### Looking for a target maximum zone-centre phonon frequency without LO shift among crystals that contain lanthanum

Which of these 11 crystals that contain lanthanum reaches a maximum zone-centre phonon frequency without LO shift of 750.66 cm⁻¹ (within 20.00 cm⁻¹)? We check one candidate after another with PBEsol calculations in Quantum ESPRESSO 7.5.

For each candidate, the volume per atom is already known from earlier calculations:

| candidate | volume per atom (Å³) |
|---|---|
| LaMg2Te3F (P-6m2) | 24.8 |
| LaNbSi2O8 (I-4m2) | 11.8 |
| La3InN (Pm-3m) | 26.0 |
| LaClO (P4/nmm) | 18.9 |
| LaZn (CsCl type) | 25.1 |
| LaSO (Cmce) | 18.9 |
| La4Y2O9 (R3) | 15.1 |
| LaCuSO (P4/nmm) | 16.2 |
| LaGaO3 (cubic perovskite) | 11.5 |
| Li2LaIn (Heusler) | 21.7 |
| LaYO3 (P-6m2) | 20.3 |

Earlier results for crystals that contain lanthanum show that those with a larger volume per atom mostly have a lower maximum zone-centre phonon frequency without LO shift. We use that to pick the next candidate.

Our first calculation is for LaNbSi2O8. The result is 1026.67 cm⁻¹. The result is above the target, so we move to a larger volume per atom and try LaClO, at 18.9 Å³. It gives 461.18 cm⁻¹. From the last two results, a straight line suggests a volume per atom of about 15.3 Å³. Among the remaining crystals, La4Y2O9 with 15.1 Å³ is closest. It gives 543.54 cm⁻¹. After three runs, the search ends without a hit. The results and the search rule point to a volume per atom between 11.8 Å³ and 15.1 Å³ for the crystal we are after, and no candidate left on the list sits there. Closest result: La4Y2O9, with 543.54 cm⁻¹.